Exercise: choosing from crystals of space group P3m1 by band gap

The exercise asked which of 9 crystals of space group P3m1 had a band gap of 1.06 eV, within 0.06 eV. The band gap was calculated with WC in FLEUR MaX-R8.1, one candidate at a time. The structures used here had first been relaxed with a different method, PBE. The table below listed the candidates with their mean atomic mass, which was known before the search began.

| candidate | mean atomic mass (u) |
|---|---|
| Sc2AlInN4 | 35.97 |
| LiAlO2 | 16.48 |
| AlGa2SbP2 | 58.36 |
| GaIn2P3 | 65.38 |
| SiGe2Pb3 | 132.49 |
| Sc2InBN4 | 33.95 |
| CaGaSnH | 57.38 |
| HfNbN2 | 74.85 |
| CoCu2AuSn4 | 107.23 |

Earlier data on crystals of space group P3m1 showed a higher mean atomic mass mostly paired with a smaller band gap. The next candidate was chosen with this in mind. For the first candidate, GaIn2P3, the calculation gave 0.33 eV. Since the value was below the target, the search moved to a lower mean atomic mass with Sc2InBN4, at 33.95 u, which gave 1.04 eV. With the value inside the tolerance around the target of 1.06 eV, this crystal was the answer, found after two runs.